Matching a required band gap within crystals of three elements

This search targets a band gap of 2.201 eV, within 0.200 eV, among 14 crystals of three elements. Each candidate is calculated separately with DD-RSH-CAM in the unnamed plane-wave code. Before the calculations, each crystal structure was relaxed with r2SCAN. Known values of mean atomic mass for the candidates are as follows.

```
candidate  structure  mean atomic mass (u)
GaIn3O6           R3                    51
HfTi3O8         Immm                    38
GaAlN2        Pmc2_1                    31
SrHfO3           R-3                    63
Cd4SeS3         Pmm2                    78
AlIn3O6           R3                    47
TeSO6            R-3                    32
Al2Ga3Sb5       Imm2                    87
MgGeO3          Cmcm                    29
TeSeO6           R-3                    38
CuSbS2          Pnma                    62
NbGaBr6          R-3                    80
SrCd2O3         Immm                    60
SrZn2O3         Immm                    44
```

Among crystals of three elements, previous calculations indicate that those with a higher mean atomic mass tend to have a smaller band gap. The search uses this trend.

Starting with NbGaBr6, we obtain a band gap of 1.367 eV.

The result falls short of the target. We turn to Cd4SeS3, whose mean atomic mass is lower at 78 u, and obtain 2.302 eV.

No further candidates need to be examined, since this crystal meets the tolerance.